The aim is to find the biaxial strain in the (001) plane that brings the volume per atom of SrTiO3 (cubic perovskite) to 12.248 Å³, to within 0.030 Å³. Calculations use rigid-ion Morse in LAMMPS. We can run at 0, +1.5, +3 and +4.5 % only.

A first run at 0 % returns 12.072 Å³.

So far the result is too low. Given that stretching a crystal usually gives it more volume, +1.5 % is the natural next step, and it gives 12.262 Å³.

The target of 12.248 Å³ is thus met within the tolerance after two runs.

By interpolation, the setting for exactly 12.248 Å³ is about +1.39 %.